At what share of N replaced by P does Y3InN4 (Pm-3m) have a shear modulus of 65.6 GPa, within 1.0 GPa? Calculations with SevenNet-0 in SevenNet answer this. The data cover the settings 25, 50, 75 and 100 % and no others.

A first calculation at 100 % returns 42.0 GPa. Too low a value at the very first setting, which lies at one end of the range, leaves settings on one side only. Of these, 75 % is tried next and gives 42.1 GPa. The last step went the right way but not far enough, so the next run goes further, to 50 %. It gives 52.1 GPa. Drawing a straight line through the two latest results puts the target near 16 %. At 25 %, the nearest setting, the result is 65.7 GPa. Here the result is close enough to 65.6 GPa to fall within the tolerance, which ends the search.